Here the search runs over 10 crystals that contain rubidium, seeking a volume per atom of 37.676 Å³ within 0.800 Å³. We compute one candidate at a time, with PET-MAD-S 1.6+D3(BJ) in UPET 0.3.1.

We already have the mean atomic mass for all candidates. These values are listed here.

```
candidate     structure  mean atomic mass (u)
CsRbBr2          P4/mmm                  94.5
Rb4TiPtCl12       P-3m1                  56.1
Rb2SnCl6          Fm-3m                  55.8
Rb2Ca2BrCl5        Cmmm                  50.8
Cs3Rb2Ca2As3       Imm2                  87.5
Rb5KF6             C2/m                  48.4
RbNaH2           P4/mmm                  27.6
RbHO               Cmcm                  34.2
RbKAu2O4           Amm2                  72.8
Rb4TiPtH12        P-3m1                  33.2
```

For crystals that contain rubidium, previous results suggest that the volume per atom is mostly larger where the mean atomic mass is higher. The choice is guided by this.

The first candidate is Rb4TiPtH12, with a volume per atom of 15.260 Å³. Too low. The next candidate, Cs3Rb2Ca2As3, has a higher mean atomic mass (87.5 u) and gives 37.239 Å³. The search is therefore over: this crystal meets the requirement.